## Tuning the density of Nb3VN4 (R-3m) by pressure

For Nb3VN4 (R-3m) I looked for the pressure that gives a density of 8.28 g/cm³, accepting a deviation of up to 0.02 g/cm³. The calculations were done with PBEsol in VASP. My runs are limited to 0, 5, 10 and 15 GPa.

A first calculation at 0 GPa yields 8.01 g/cm³. It is known that pressure raises the density. The value I have is too low, so I stepped to 10 GPa on the appropriate side and obtained 8.24 g/cm³. The direction was right, but the step was too short. The next run is at 15 GPa, with 8.34 g/cm³. Conclusion: no available setting gives 8.28 g/cm³ within tolerance. The results for 10 GPa and 15 GPa, which sit next to each other, fall on either side of it. 10 GPa comes closest with 8.24 g/cm³. Interpolating linearly between the two, I expect the target at about 12.0 GPa.